For GaInSb2 (R3m), the biaxial strain in the (0001) plane is varied until the volume per atom comes to 31.230 Å³, within 0.070 Å³. The calculations use PBEsol in VASP 6.6.1. No settings other than -1.5, -0.75, 0, +0.75 and +1.5 % can be run.

Run 1, at 0 %: 31.599 Å³.
Because stretching a crystal usually gives it more volume, a value that is too high calls for a move toward −0.75 %. That run gives 31.256 Å³.
This matches the target within tolerance. Two runs in total.